Among 12 crystals that contain titanium, we seek one whose band gap equals 4.0 eV within 0.2 eV, evaluating the candidates one after another with r2SCAN+D3(BJ)-ATM in the unnamed code. The crystal structures used here had been relaxed beforehand with a different method, r2SCAN.

Each candidate's mean atomic mass, already known, appears in the table below.

```
candidate  structure  mean atomic mass (u)
HfTi3O8         C222                    38
Ti5Se4          I4/m                    62
ZrTi3O8           Pm                    30
TiGeO4          Cmmm                    31
TiSiO4          Cmmm                    23
TiSi2GeO8         C2                    25
Ti3WSi8         Amm2                    46
Ti2SiGeO8         C2                    27
HfTiO4        Pmc2_1                    48
TiO2          P6_222                    27
K2TiF6         P-3m1                    27
HfTi2VO8          Pm                    38
```

Previous results for crystals that contain titanium suggest that their band gap mostly falls as the mean atomic mass rises, being smaller where the mean atomic mass is higher. This relation guided which candidates were tried. The first candidate is TiSi2GeO8, whose band gap comes out as 5.0 eV. To bring the result down, we choose a crystal with a higher mean atomic mass, TiGeO4 at 31 u, which gives 1.7 eV. The value falls short of the target, so the next candidate has a lower mean atomic mass. This is TiO2, with 27 u, and it gives 3.9 eV. This is the crystal that was sought, and the search ends here.